### Transverse speed of sound across crystals of space group P3m1: looking for a match to the target

We looked for a crystal among 9 crystals of space group P3m1 whose transverse speed of sound is 4.9 km/s, within 0.1 km/s, calculating one candidate at a time using MACE-MPA-0 in MACE 0.3.16. The volume per atom of each candidate is known from earlier calculations and listed below.

| candidate | volume per atom (Å³) |
|---|---|
| MgZn2O3 | 12.32 |
| TaSi5C6 | 11.20 |
| Zn5HgSe3S3 | 23.07 |
| LiInS2 | 23.71 |
| MgSiAs2 | 25.23 |
| CoNiRu2 | 12.63 |
| Cu2PtRh | 13.72 |
| AlGa3SbP3 | 23.09 |
| AlGa3In4P8 | 23.71 |

Within crystals of space group P3m1, the volume per atom and the transverse speed of sound have mostly moved in opposite directions in earlier results: a larger volume per atom, a lower transverse speed of sound. That helps decide where to look.

A first calculation for MgSiAs2 yields a transverse speed of sound of 1.9 km/s.

That is too low, so a crystal with a smaller volume per atom comes next: TaSi5C6, with a volume per atom of 11.20 Å³. It gives 5.0 km/s.

So this is the crystal we were after, and no further candidates need checking.